The question is at which share of Se replaced by S the mean nearest-neighbour distance of Tl3AsSe3 (R3m) reaches 2.59 Å, within 0.01 Å. We answer it with r2SCAN calculations in GPAW. For this question, the choice is limited to 0, 33.3, 66.7 and 100 %, since those are the only settings at which runs are possible.

A first calculation at 0 % returns 2.73 Å. Starting from an extreme setting, the first result was too high. Settings on that side are exhausted by definition, so we move inward to 33.3 %. The result there is 2.64 Å. Fitting a straight line to the last two runs gives about 52 %. The nearest available setting, 66.7 %, yields 2.61 Å. From a linear estimate through the last two points, the target should be reached at roughly 89 %. Running at the nearest setting, 100 %, gives 2.59 Å. That result is close enough to the target, and the search ends.

All of the runs discussed so far are summarised below, in the order in which they were performed.

| share replaced (%) | mean nearest-neighbour distance (Å) |
|---|---|
| 0 | 2.73 |
| 33.3 | 2.64 |
| 66.7 | 2.61 |
| 100 | 2.59 |